Task for CdZnS2 (P6_3mc): tune the biaxial strain in the (10-10) plane until the strain normal to the plane hits −1.4 %, within 0.2 %. All runs use PBEsol in VASP. The setup allows runs at -2, -1, +1 and +2 % and at no other settings.

We start at +1 % and get −1.0 %. So far the value is too high, and a crystal that is stretched in a plane usually gets thinner across it. This points to +2 % as the next setting. It gives −2.0 %. The search ends here without a setting that fits. Results for +1 % and +2 % lie on either side of −1.4 %, and neither is close enough. Of the two, +1 % is closest, giving −1.0 %. Interpolating linearly between them gives about +1.4 %.